The task is to find, among 10 crystals that contain lead, a crystal with a Debye temperature of 462 K to within 10 K. Each candidate is calculated in turn with vdW-DF-C09 in SIESTA.

The mean nearest-neighbour distance of each candidate is known from earlier calculations and is listed in the following table.

```
candidate	structure	mean nearest-neighbour distance (Å)
TaPb2BiO6	Pmna	2.1632
PdPb2	I4/mmm	2.9656
Sr2PbO4	I4/mmm	2.2045
HfTiPb2O6	P4/mmm	2.1404
Ba3Al2Pb2	Immm	3.0920
Ag2PbS2	P-3m1	2.6935
CdPbSeS	R3m	2.8272
PbTiO3	cubic perovskite	2.1314
GePb3C2	Imm2	2.4056
BaPbO3	cubic perovskite	2.3428
```

Previous results for crystals that contain lead suggest that their Debye temperature mostly falls as the mean nearest-neighbour distance rises, being lower where the mean nearest-neighbour distance is larger. This relation guided which candidates were tried. For the first candidate, CdPbSeS, the calculation gives 210 K. To raise the result, we choose a crystal with a smaller mean nearest-neighbour distance, PbTiO3 at 2.1314 Å, which gives 513 K. Following a linear estimate of about 2.2485 Å for the mean nearest-neighbour distance, we choose Sr2PbO4, the closest remaining candidate at 2.2045 Å, and obtain 378 K. From the last two results, a linear estimate suggests a mean nearest-neighbour distance of about 2.1590 Å. Among the remaining crystals, TaPb2BiO6 (2.1632 Å) lies nearest and gives 288 K. The result for TaPb2BiO6 moved away from the target, against the rule of thumb, so the mean nearest-neighbour distance is not all that counts. The search continues. With the result too low, the search moves to HfTiPb2O6, whose mean nearest-neighbour distance of 2.1404 Å is smaller, and obtains 455 K. That places it within the tolerance, and the search concludes after five runs.